# Matching a required volume per atom within crystals that contain carbon

Which of 9 crystals that contain carbon has a volume per atom of 13.6 Å³, within 0.3 Å³? We calculate the volume per atom one candidate at a time with PBE in VASP 6.6.1. For all candidates, the mean atomic mass is available beforehand:

| candidate | mean atomic mass (u) |
|---|---|
| P3C (Im-3m) | 26 |
| KC8 (P4/mmm) | 15 |
| Ta2C (R-3m) | 125 |
| ZrC (WC type) | 52 |
| Y2MgC2 (P-3m1) | 45 |
| Hf4C (I4/m) | 145 |
| CoC (rock salt) | 35 |
| LiPdC4 (P4/mmm) | 27 |
| SiC (I-43d) | 20 |

Earlier results for crystals that contain carbon show that a higher mean atomic mass mostly goes with a larger volume per atom, which guides the choice of candidates.

We start with KC8, which gives 8.5 Å³.

Too low: the next candidate needs a higher mean atomic mass. ZrC, at 52 u, yields 13.6 Å³.

No further candidates need to be examined, since this crystal meets the tolerance.